**Search over the pressure for a desired minimum direct gap of BN (wurtzite)**

The target is a minimum direct gap of 8.22 eV for BN (wurtzite), to within 0.01 eV. Runs with PBEsol in Quantum ESPRESSO 7.5 at different values of the pressure are used to locate it. We were able to run the calculations at 0, 3, 6 and 9 GPa, and at no other settings.

The initial setting is 9 GPa, and it gives 8.32 eV. Since the value from the first run is too high and that run already used the end of the range, every remaining candidate lies on one side. The next candidate, 3 GPa, gives 8.25 eV. Based on a linear estimate through the last two runs, the target should lie at about 0.4 GPa. At 0 GPa, the nearest available setting, the result is 8.21 eV. The result is close enough to the target of 8.22 eV, and the search stops after three runs.